GPAW calculations with PBE guide the search. The target is a uniaxial stress of 1.023 GPa for AlGa2AsP2 (P3m1), within 0.200 GPa. We vary the strain along [1-100] under uniaxial stress. We can run the calculation only at -2, -1, +1 and +2 %.

The first run, at +2 %, gives 2.313 GPa.

Here more stretching needs more tensile stress. Our result is too high, so +1 % is the sensible next step. It yields 1.158 GPa.

This is close enough. We end the search here.